Which of 15 crystals of four elements has a Debye temperature of 294.29 K, within 10.00 K? We answer this by calculating the Debye temperature with PET-MAD-S 1.6 in UPET 0.3.1, one candidate after the other. For each candidate, the mean nearest-neighbour distance is already available from earlier calculations. The values are as follows.

```
candidate	structure	mean nearest-neighbour distance (Å)
SrCa3Hg2Sn2	P-4m2	3.342
Cd2HgSeS2	Imm2	2.569
Bi2SeSI2	Pmc2_1	2.844
Mg2GaAgS4	I-42m	2.361
ZrNbRuC	P-6m2	2.367
Al5GaSb4As2	Pm	2.540
Al2Ga3In3Sb8	Cm	2.700
TaVIn2O8	Amm2	1.828
AlIn5As4P2	Pm	2.545
Ir2RuWO8	Cmm2	1.954
Ti2VCN2	I4/mmm	2.073
TiNbMo2Si4	Pmm2	2.602
Mg4Cd5HgTe10	C222	2.812
Zr2Ge2PBr	P4mm	2.739
BeCdSeS	Pmm2	2.289
```

Among crystals of four elements, a larger mean nearest-neighbour distance has mostly gone with a lower Debye temperature in earlier results, and the search uses this to choose the next candidate.

The search begins with Ir2RuWO8, whose Debye temperature is 471.89 K.

Since the value is too high, we pick Mg2GaAgS4, whose mean nearest-neighbour distance is larger at 2.361 Å. The calculation gives 294.62 K.

That settles it after two runs: this crystal is the one we were looking for.